Among 14 films with (100) faces, we look for one with a minimum direct gap of 0.55 eV ± 0.09 eV. Candidates are calculated one by one with PBEsol in the unnamed code.

From earlier calculations, the candidates have the following mean nearest-neighbour distances:

```json
[
  {"candidate": "LaZnPO(100)", "crystal structure": "P4/nmm", "film": "6.0 Å", "mean nearest-neighbour distance (Å)": 2.308},
  {"candidate": "ZnCd2S3(100)", "crystal structure": "C2", "film": "12.0 Å", "mean nearest-neighbour distance (Å)": 2.369},
  {"candidate": "Bi2SO2(100)", "crystal structure": "Pnnm", "film": "7.6 Å", "mean nearest-neighbour distance (Å)": 2.281},
  {"candidate": "Ag2HgGeSe4(100)", "crystal structure": "I-42m", "film": "14.7 Å", "mean nearest-neighbour distance (Å)": 2.453},
  {"candidate": "Zn5Te2S3(100)", "crystal structure": "C2", "film": "8.9 Å", "mean nearest-neighbour distance (Å)": 2.317},
  {"candidate": "TiGeO4(100)", "crystal structure": "Cmmm", "film": "6.4 Å", "mean nearest-neighbour distance (Å)": 1.827},
  {"candidate": "InAg2BS4(100)", "crystal structure": "I-4", "film": "5.5 Å", "mean nearest-neighbour distance (Å)": 2.119},
  {"candidate": "HgSO4(100)", "crystal structure": "Pmn2_1", "film": "16.4 Å", "mean nearest-neighbour distance (Å)": 1.612},
  {"candidate": "Ba2Cu2O3(100)", "crystal structure": "–", "film": "13 Å, Ba at the surface", "mean nearest-neighbour distance (Å)": 1.970},
  {"candidate": "KLaHf2O6(100)", "crystal structure": "I-42m", "film": "11.4 Å", "mean nearest-neighbour distance (Å)": 2.120},
  {"candidate": "In5Sb2P3(100)", "crystal structure": "I-4m2", "film": "8.7 Å", "mean nearest-neighbour distance (Å)": 2.592},
  {"candidate": "Sr2ZrTiO6(100)", "crystal structure": "I4/m", "film": "8.4 Å", "mean nearest-neighbour distance (Å)": 2.039},
  {"candidate": "Zn4CdTe4Se(100)", "crystal structure": "Imm2", "film": "4.3 Å", "mean nearest-neighbour distance (Å)": 2.508},
  {"candidate": "SrO2(100)", "crystal structure": "Cmcm", "film": "12.9 Å", "mean nearest-neighbour distance (Å)": 1.809}
]
```

The choice follows a trend from earlier results for films with (100) faces: where the mean nearest-neighbour distance is larger, the minimum direct gap is mostly smaller. We begin with Zn5Te2S3(100). Its minimum direct gap comes out as 1.32 eV. The value is too high. Moving to a larger mean nearest-neighbour distance, we take In5Sb2P3(100), whose mean nearest-neighbour distance is 2.592 Å, and obtain 0.61 eV. With this result, the crystal fits the target of 0.55 eV, and no further candidates are needed. The search took two runs.